The task is to find which of 10 crystals of four elements has a volume per atom of 13.3 Å³, within 0.3 Å³. The volume per atom is calculated for one candidate at a time, with SevenNet-l3i5 in SevenNet. The candidates and their known mean atomic mass are listed below.

```
candidate    structure  mean atomic mass (u)
GaIn3As2N2         R3m                  74.0
BaMnCoAs2        I-4m2                  80.2
AlAgPtIr          P4mm                 130.5
Hf6CoNi3Si6         Cm                  92.2
Hf5SN5O             Cm                  84.2
BaSrHf2O6        I-42m                  67.8
Cd2Hg2SeS3        P3m1                 100.1
BaZrAl2O6        I-42m                  37.9
CuAg2PtSn2        Immm                 118.6
NbFePb2O6       P4/mmm                  65.9
```

The choice of candidates is guided by earlier results. For crystals of four elements, those with a higher mean atomic mass mostly have a larger volume per atom. The first run is for CuAg2PtSn2. It gives 19.3 Å³. The value is above the target. The next candidate should have a lower mean atomic mass. Hf5SN5O has 84.2 u, and it gives 13.2 Å³. The result matches the target of 13.3 Å³ within the tolerance. The search ends with this crystal.